Screening crystals of space group Pm-3 for a target shear modulus

For 8 crystals of space group Pm-3, the aim is to find one with a shear modulus of 114 GPa (tolerance 2 GPa). The shear modulus was obtained one candidate at a time, using PET-OMAD-S in UPET 0.3.1. Values of mean nearest-neighbour distance known from earlier calculations are listed below for each candidate:

| candidate | mean nearest-neighbour distance (Å) |
|---|---|
| GaMo6P | 2.4880 |
| Nb6BiSb | 2.6896 |
| GaMo6Sb | 2.5311 |
| InMo6As | 2.5251 |
| Mo6SnAs | 2.5319 |
| Nb6AuPt | 2.6342 |
| GaMo6As | 2.5253 |
| GaMo6Bi | 2.5210 |

Earlier results for crystals of space group Pm-3 indicate that those with a larger mean nearest-neighbour distance mostly have a lower shear modulus, and the choice was guided by this. The search begins with GaMo6P. Its shear modulus comes out as 127 GPa. To bring the result down, InMo6As was tried, having a larger mean nearest-neighbour distance of 2.5251 Å. It gives 117 GPa. From a straight line through the two most recent results, a mean nearest-neighbour distance of about 2.5362 Å is expected to meet the target. Mo6SnAs, with 2.5319 Å, is nearest among those left and yields 115 GPa. This crystal meets the tolerance and is the one that was looked for.